This search looks for an ionisation energy of 4.7 eV, within 0.2 eV, among 10 single layers, calculating one candidate at a time with HSE06 in Quantum ESPRESSO. Structures come from a prior relaxation with r2SCAN. From earlier calculations, the candidates have the following band gaps:

```
candidate  band gap (eV)
CdBr2              4.291
CdCl2              5.166
HfS3               1.840
CdI2               3.463
CdH2O2             3.701
HfBr2              1.394
ZnCoBr4            3.085
YCl3               6.459
ZnH2O2             3.865
ZrBr2              1.150
```

Within single layers, earlier results indicate that the ionisation energy is mostly higher where the band gap is larger. This guides which candidate comes next.

First calculated is CdH2O2: 5.4 eV.

Above the target. Next is ZnCoBr4, whose band gap is smaller at 3.085 eV, giving 7.5 eV.

Against the rule of thumb, ZnCoBr4 lands further from the target. The band gap alone does not decide the outcome, and the search continues. Since the result lies above the target, ZrBr2 comes next, with a smaller band gap of 1.150 eV. Its value is 4.8 eV.

This is the crystal the search was looking for.